## Search over the biaxial strain in the (001) plane for a desired density of SiGeSn (Cm)

The target is a density of 4.748 g/cm³ for SiGeSn (Cm), to within 0.008 g/cm³. Runs with MACE-MPA-0 in MACE 0.3.16 at different values of the biaxial strain in the (001) plane are used to locate it. We were able to run the calculations at -1.6, -0.8, 0, +0.8 and +1.6 %, and at no other settings.

We begin at 0 %, which yields 4.709 g/cm³. Because stretching a crystal usually lowers its density, a result that is too low tells us which side of the range to try next. We therefore choose -1.6 % and obtain 4.785 g/cm³. From a straight line through the latest two values, the target falls at roughly -0.82 %. Running the nearest setting, -0.8 %, gives 4.747 g/cm³. Since this matches the target of 4.748 g/cm³ within the tolerance, no further runs are needed.